Point defects in crystals that contain silicon with a target gap between filled and empty levels: a computational search

To identify which of 14 point defects in crystals that contain silicon has a gap between filled and empty levels of 1.312 eV within 0.200 eV, we compute the gap between filled and empty levels of individual candidates sequentially with HSE06 in the unnamed code.

Earlier calculations provide the distance to the site's neighbours for every candidate, as summarised in the following table.

| candidate | crystal structure | defect | mean distance to neighbours (Å) |
|---|---|---|---|
| ZnAg2SiO4 | Pc | As-doped, cell of 32 atoms | 2.3515 |
| MgSiN2 | Pna2_1 | Mn-doped, cell of 32 atoms | 2.1192 |
| Si2N2O | Cmc2_1 | Sn-doped, cell of 40 atoms | 1.9647 |
| Cu2SiS3 | Cmc2_1 | Zn-doped, cell of 36 atoms | 2.3566 |
| Ag2SiTe3 | Cmc2_1 | Pb-doped, cell of 36 atoms | 3.1559 |
| ZrSiO4 | I4_1/amd | Sb-doped, cell of 48 atoms | 2.2350 |
| SiC | P3m1 | Te-doped, cell of 40 atoms | 2.1125 |
| BaSi2 | Pnma | Zn-doped, cell of 48 atoms | 2.7501 |
| ZnSiO3 | R-3 | 12.5% Sn | 2.0213 |
| Hg2SiGeP4 | I-4 | C-doped, cell of 40 atoms | 2.0844 |
| CuAgHgSiSe4 | I-4 | Bi-doped, cell of 32 atoms | 2.8485 |
| Si3N4 | P31c | Pd-doped, cell of 28 atoms | 1.9695 |
| HfSiO4 | I4_1/amd | Ba-doped, cell of 48 atoms | 2.4607 |
| SiN2 | Pa-3 | Sn-doped, cell of 48 atoms | 2.0642 |

For point defects in crystals that contain silicon, prior data suggest that the distance to the site's neighbours and the gap between filled and empty levels move in opposite directions: a larger distance to the site's neighbours mostly coincides with a smaller gap between filled and empty levels. This relation is used to guide the search.

The first candidate is Zn-doped BaSi2, with a calculated gap between filled and empty levels of 1.010 eV. With the result too low, Ba-doped HfSiO4 is selected for its smaller distance to the site's neighbours (2.4607 Å). Its calculated value is 0.682 eV. Contrary to the rule of thumb, Ba-doped HfSiO4 moved the result away from the target. Evidently the distance to the site's neighbours does not account for everything, and the search goes on. With the result too low, Zn-doped Cu2SiS3 is selected for its smaller distance to the site's neighbours (2.3566 Å). Its calculated value is 0.888 eV. The linear estimate based on the preceding two results gives a distance to the site's neighbours of roughly 2.1423 Å. We therefore calculate Mn-doped MgSiN2 (2.1192 Å), the closest remaining candidate, and obtain 4.602 eV. A straight line through the last two results places the target at a distance to the site's neighbours of about 2.3295 Å. Among the remaining candidates, As-doped ZnAg2SiO4 (2.3515 Å) comes closest and gives 0.877 eV. From a straight line through the last two results, a distance to the site's neighbours of about 2.3244 Å is expected to meet the target. The remaining candidate nearest to this is Sb-doped ZrSiO4, at 2.2350 Å, giving 1.244 eV. Accordingly, this is the crystal in question, and the search ends here.